To determine at which share of Si replaced by Ge the bulk modulus of Si (diamond) comes to 85 GPa (within 1 GPa), we performed a series of r2SCAN calculations with GPAW. Runs can be carried out only at 0, 12.5, 50, 87.5 and 100 %, with no intermediate settings.

We began at 0 %, which yields 96 GPa. With the first run placed at one end of the range of settings and its result too high, all remaining candidates lie on a single side. Among them, 12.5 % comes next, and it gives 94 GPa. Moving in the same direction to 87.5 %, since the last step had not gone far enough, we find 75 GPa. A straight line through the last two runs reaches the target at about 48 %. The nearest available setting is 50 %, which gives 85 GPa. This agrees with the target of 85 GPa within the tolerance, and the search therefore ends here.